Using Quantum ESPRESSO 7.5 with PBEsol, a series of runs is made to locate the pressure at which the band gap of Sr2MgNb2PbO9 (P-3m1) matches 3.004 eV to within 0.004 eV. The crystal structures were relaxed beforehand with PBE, a different method from the one used for the values here. The available runs are restricted to 0, 5, 10, 15 and 20 GPa.

At 0 GPa, the starting point, the result is 2.868 eV. The first run was made at one end of the range of settings, and its value came out too low. Only settings on one side of it therefore remain, so 10 GPa was run next, giving 2.964 eV.

On a linear estimate from the two most recent runs, the target lies near 14.2 GPa. A run at 15 GPa, the nearest available setting, gives 3.006 eV. The search therefore stops at 15 GPa, where the value of 3.006 eV meets the target of 3.004 eV. In all, three runs were needed.

All runs discussed in this section are collected in the table below, in chronological order.

```
pressure (GPa),band gap (eV)
0,2.868
10,2.964
15,3.006
```